For Ga4InAs5 (R3m), the question is which pressure gives a lattice parameter a of 4.024 Å within 0.008 Å. It is answered with GFN1-xTB calculations, run in tblite 0.8.0. Runs are possible at 0, 2, 4 and 8 GPa, and not at any setting in between.

A first run is made at 0 GPa. It gives 4.092 Å.

It is known that pressure usually shortens the lattice parameters. As the value obtained so far is too high, the search moves to 2 GPa, and the result there is 4.046 Å.

The value moved toward the target without reaching it. Going further, to 4 GPa, gives 4.008 Å.

The target of 4.024 Å falls between the results for 2 GPa and 4 GPa, which are adjacent settings, and neither result is close enough. Of the two, 4 GPa comes nearest with 4.008 Å. Interpolating linearly, the target would be met at roughly 3.2 GPa.